The question addressed is which biaxial strain in the (001) plane brings the volume per atom of Sc3PbC (Pm-3m) to 19.284 Å³, within 0.050 Å³. Answers are obtained from PET-MAD-S 1.6 calculations carried out in UPET 0.3.1. Within this study, a crystal can be evaluated at -1.5, -0.75, 0, +0.75 and +1.5 % only.

At +0.75 %, the initial calculation yields 19.041 Å³.

The result up to this point is too low. Given that stretching a crystal usually gives it more volume, the setting +1.5 % is examined next. It gives 19.272 Å³. This is within the tolerance around the target, and no further runs are needed. The search required two runs in total.